The search is for a crystal among 10 crystals that contain aluminium whose formation energy is -1.00 eV/atom, within 0.10 eV/atom. Candidates are calculated one at a time with r2SCAN in GPAW. The search can draw on the mean atomic mass of each candidate, already known and given in the table below.

```
candidate     structure  mean atomic mass (u)
Ga3AlAs4           Amm2                    67
AlW2C          P6_3/mmc                   102
Al3Ga3In2As8         C2                    70
Nb6AlSb          F4_132                    88
Sc5AlInN7            Cm                    33
AlP           NiAs type                    29
SrTiAl2O6           R32                    29
Al2Cu9Ru          P-3m1                    61
Sc3AlIn3N7           Cm                    43
K2AlF5           P4/mmm                    25
```

The choice of candidates rests on earlier results for crystals that contain aluminium: in these, a higher mean atomic mass usually comes with a higher formation energy. For Ga3AlAs4, the first candidate, the calculated formation energy is -0.50 eV/atom. The result is too high. The next candidate therefore has a lower mean atomic mass: Sc3AlIn3N7, at 43 u, which gives -1.02 eV/atom. With this result the search is complete after two runs, and this crystal is the one sought.